Out of 11 crystals of three elements, which one comes to an effective electron mass of 0.118 mₑ, within 0.020 mₑ? We check the candidates one after another with PBEsol in SIESTA 5.4.2.

The band gap of every candidate is known from previous calculations. Here they are:

```
candidate  structure  band gap (eV)
Ga3InP4          R3m            1.0
Hf2SiN4        I-42d            1.4
ZrGeO4          Cmmm            1.1
KHF2            R-3m            6.7
ScIn3O6           Cm            1.6
ZnGe2O5         Cmcm            1.4
K2HfF6          C2/c            6.5
MgZn3O4         Pmm2            1.3
Si3SnO8         Immm            3.2
LiSbO3           R-3            2.4
SrTiO3        I4/mcm            1.9
```

Earlier results for crystals of three elements offer a useful guide: those with a larger band gap mostly have a larger effective electron mass as well. Our first calculation, for KHF2, gives 0.641 mₑ. The result is above the target, so we turn to a crystal with a smaller band gap, namely K2HfF6 (6.5 eV), which gives 3.443 mₑ. Contrary to the rule of thumb, K2HfF6 takes us further from the target. The band gap is clearly not the whole story, but the search continues. Since the value was too high, Ga3InP4 was calculated next, its band gap of 1.0 eV being smaller. The result was 0.117 mₑ. That settles it: this crystal is the one we were after.